This brief records a search among 15 crystals of three elements for a transverse speed of sound of 4.10 km/s (tolerance 0.10 km/s). Each candidate is calculated in turn with VASP at the PBEsol level. The volume per atom of each candidate is known from earlier calculations and is listed below.

| candidate | structure | volume per atom (Å³) |
|---|---|---|
| AlIn3P4 | I-42m | 24.0 |
| NaAgBr2 | R-3m | 24.4 |
| Li4Br3Cl | Pm-3m | 19.0 |
| Nb6AlIr | Pm-3 | 16.8 |
| ZrZn2Al | P4/mmm | 16.2 |
| GdY2N3 | P-3m1 | 14.5 |
| BaMgS2 | P4/mmm | 26.0 |
| Cs2ReCl6 | Fm-3m | 29.6 |
| Sc3Au2Pt | P-3m1 | 18.4 |
| Rb4IBr3 | Pm-3m | 42.5 |
| BaSrAl8 | Cmmm | 22.4 |
| Rb3AgBr4 | Pm-3m | 35.4 |
| NaSnN | P6_3mc | 17.3 |
| Mg8Si3Sn | Pm-3m | 22.1 |
| BeMoO4 | I-4 | 19.7 |

For crystals of three elements, previous results indicate that the transverse speed of sound is mostly lower where the volume per atom is larger. The choice of candidates is guided accordingly.

Calculation begins with NaAgBr2, which gives 1.49 km/s.

Being too low, the last result points to a smaller volume per atom. GdY2N3, with 14.5 Å³, is calculated next and gives 4.13 km/s.

This crystal therefore meets the requirement, and the search concludes after two runs.